This memo records a search for the biaxial strain in the (001) plane at which CdAs2 (I4_122) reaches a volume per atom of 25.325 Å³, give or take 0.040 Å³. All runs use PET-OMAD-S in UPET 0.3.1. Runs are available only at -1, 0, +1 and +2 %.

Starting point: 0 %, with a result of 24.778 Å³. Status: the value is too low. From physics, stretching a crystal usually gives it more volume. I therefore ran +1 % next, which returned 25.056 Å³.

The straight line through the last two results meets the target at about +2.0 %. At +2 %, the closest setting, the result is 25.337 Å³. This value is acceptable, and I stopped the search.